# Strain along [0001] under uniaxial stress needed to reach a target phonon-limited electron mobility at 300 K in GaInN2 (R3m)

The task is to find the strain along [0001] under uniaxial stress at which GaInN2 (R3m) has a phonon-limited electron mobility at 300 K of 2831.15 cm²/(V s), to within 30.00 cm²/(V s). The calculations use PBEsol in Quantum ESPRESSO. The mobility also draws on other calculations: HSE06 bands from VASP, and GGA electron–phonon couplings from Quantum ESPRESSO. For this question, results exist at -1.5, 0, +1.5 and +3 % only.

The first run, at 0 %, gives 2593.02 cm²/(V s). Since the result is too low and a single run gives no direction, the next calculation is at +1.5 %. The result is 2812.15 cm²/(V s). The value is within the tolerance, which completes the search after two runs.